Using r2SCAN in GPAW 26.7.0, runs at several settings of biaxial strain in the (001) plane are made until the minimum direct gap of Si2Ge3SnN8 (Pm) lies within 0.02 eV of 2.70 eV. Results can be obtained for 0, +1.2, +2.4 and +3.6 %, and for no other settings.

At 0 %, the first run gives 2.84 eV. Result of the first run: too high, at an extreme setting. That leaves the settings on one side only. Next: +1.2 %, which gives 2.81 eV.

Further in the same direction, at +2.4 %, the result is 2.70 eV. Here the result meets the target of 2.70 eV within the tolerance, and the search is finished.